The aim is to find the biaxial strain in the (0001) plane at which the mean nearest-neighbour distance of TaNbN2 (P-6) reaches 2.104 Å, within 0.002 Å. This is determined by calculations with PET-OMat-S in UPET. Calculations are available only at the following settings: -2.4, -1.6, -0.8 and 0 %.

At 0 %, the first run yields 2.110 Å. It is known that stretching a crystal usually moves its atoms apart. As the value was too high, the search moved to -1.6 %, and the result was 2.091 Å. From a straight line through the two latest runs, the target lies at about -0.51 %. The nearest setting available is -0.8 %. It gives 2.101 Å. Neither -0.8 % nor 0 % gives a result within the tolerance of the target value, although the target of 2.104 Å lies between their results and no setting lies between them. The best available result is 2.101 Å, at -0.8 %. By linear interpolation, the target would be reached near -0.53 %.